Calculations with MACE-MPA-0 in MACE 0.3.16 were run one candidate at a time to find which of 17 crystals that contain germanium gives a formation energy of -1.76 eV/atom within 0.10 eV/atom. From earlier calculations, the volume per atom was available for every candidate:

| candidate | structure | volume per atom (Å³) |
|---|---|---|
| SiGe | NiAs type | 18.38 |
| TaMo3Si4Ge4 | I4mm | 14.58 |
| Ni3PdSiGe | Pmma | 12.55 |
| Zr2HfGe3O9 | P-3m1 | 14.79 |
| GeS2 | I-42d | 25.34 |
| ZrSiGe2 | P3m1 | 24.21 |
| Co2GeP | P-6m2 | 12.73 |
| Hf3TiGe4 | Cmmm | 19.14 |
| GeSnO4 | P2/c | 10.88 |
| Pt3RuSi2Ge2 | Pm | 15.59 |
| NaAg3Ge2S6 | P1 | 23.85 |
| GeSnPb2 | P-4m2 | 35.55 |
| ZrTiGe2O6 | P4mm | 13.58 |
| Ge3Pb | Cm | 27.47 |
| Ge3SnO8 | Immm | 10.45 |
| SrGeSe3 | cubic perovskite | 27.08 |
| Si2GeP4 | P2_1/m | 21.91 |

Among crystals that contain germanium, earlier data showed volume per atom and formation energy mostly rising together: a larger volume per atom usually meant a higher formation energy. Candidates were picked accordingly.

NaAg3Ge2S6 was calculated first. Its formation energy came out at -0.38 eV/atom. The value was above the target. Ni3PdSiGe followed, with a smaller volume per atom of 12.55 Å³, and yielded -0.39 eV/atom. Since the value exceeded the target, Ge3SnO8 was chosen for its smaller volume per atom of 10.45 Å³. The result was -1.76 eV/atom. The result met the target of -1.76 eV/atom within the tolerance, so this was the crystal being sought.